# Progress on finding a wanted formation energy among crystals of space group C2/m that contain aluminium

This report follows a search among 15 crystals of space group C2/m that contain aluminium. The target is a formation energy of -0.429 eV/atom within 0.060 eV/atom, and we calculate each candidate with PBEsol in SIESTA. The candidates and their mean nearest-neighbour distances, known from earlier calculations, appear in the table.

| candidate | mean nearest-neighbour distance (Å) |
|---|---|
| AlNi | 2.40 |
| MgAl10In | 2.83 |
| SrZrAl8 | 2.74 |
| Sc2AlInN4 | 2.17 |
| Al5In2 | 2.81 |
| TiNb2Al9 | 2.70 |
| Al3Cu3Ag2 | 2.55 |
| Na4AlAgSn2 | 2.97 |
| Ta2NbAlCo8 | 2.46 |
| Sc5AlN6 | 2.19 |
| BaZrAl8 | 2.70 |
| Sr2TaAlS6 | 2.50 |
| Zn2Al5 | 2.76 |
| TiTa2Al9 | 2.70 |
| CaZrAl8 | 2.73 |

The choice follows a trend from earlier results for crystals of space group C2/m that contain aluminium: where the mean nearest-neighbour distance is larger, the formation energy is mostly higher.

The first candidate is MgAl10In, and its formation energy comes out at 0.038 eV/atom. We are above the target and move to a smaller mean nearest-neighbour distance: TiNb2Al9, at 2.70 Å, yields -0.422 eV/atom. With this result the crystal matches -0.429 eV/atom, and the search stops after two runs.